The task is to locate the pressure at which AsS (C2/c) reaches an effective hole mass of 0.617 mₑ, with a tolerance of 0.007 mₑ. Calculations were done with HSE06+D3(BJ) in VASP. Prior to the calculations, each structure was relaxed with rev-vdW-DF2. Only the following settings can be checked: 0, 1.5, 3 and 4.5 GPa.

A first calculation at 0 GPa returns 0.681 mₑ. Too high at the extreme setting means every candidate left lies on one side of it. The next run uses 1.5 GPa and returns 0.615 mₑ.

With 0.615 mₑ at 1.5 GPa, the target is reached in two runs. An exact value of 0.617 mₑ would correspond to roughly 1.45 GPa, interpolated between runs.